Among 15 crystals of space group I4_1/amd we look for a crystal whose transverse speed of sound is 3.456 km/s to within 0.100 km/s. Each candidate is calculated separately with MACE-MPA-0, using MACE.

Earlier calculations have already determined the volume per atom of each candidate. These values are listed here.

| candidate | volume per atom (Å³) |
|---|---|
| NaLaO2 | 16.6 |
| AuO2 | 14.5 |
| LiInSe2 | 22.5 |
| SrCrO4 | 16.2 |
| TaB2 | 9.1 |
| ZrO2 | 15.0 |
| ZnAu2O4 | 14.7 |
| Mn3GaCo4 | 11.9 |
| TaBO4 | 9.0 |
| CaLi4N2 | 12.8 |
| BaLi4N2 | 15.2 |
| VWSi4 | 13.2 |
| SnO2 | 14.1 |
| NbBS4 | 17.8 |
| NbWSi4 | 13.9 |

For crystals of space group I4_1/amd, earlier results suggest that a larger volume per atom usually comes with a lower transverse speed of sound, so the choice follows that trend.

The search begins with AuO2, and the result is 1.232 km/s. Since the value falls short of the target, we turn to a crystal with a smaller volume per atom, TaBO4 (9.0 Å³). Its result is 4.436 km/s. The last two points, taken on a straight line, give about 10.7 Å³ as the volume per atom for the target. The nearest remaining crystal is Mn3GaCo4, at 11.9 Å³, and it yields 3.477 km/s. This matches the target of 3.456 km/s within the tolerance. The crystal sought has been found.